At which share of N replaced by C does the density of HfN (rock salt) reach 12.954 g/cm³, within 0.060 g/cm³? We answer this with PET-MAD-S 1.6 calculations in UPET 0.3.1. Runs can be carried out only at 0, 25, 50, 75 and 100 %, with no intermediate settings.

The search begins at 50 %, with a result of 13.190 g/cm³. Too high, but a single point leaves the direction open, so a second run follows at 0 %. It yields 13.755 g/cm³.

A straight line through the last two runs reaches the target at about 71 %. The nearest available setting, 75 %, gives 12.933 g/cm³. This lies within the tolerance, and the search ends after three runs.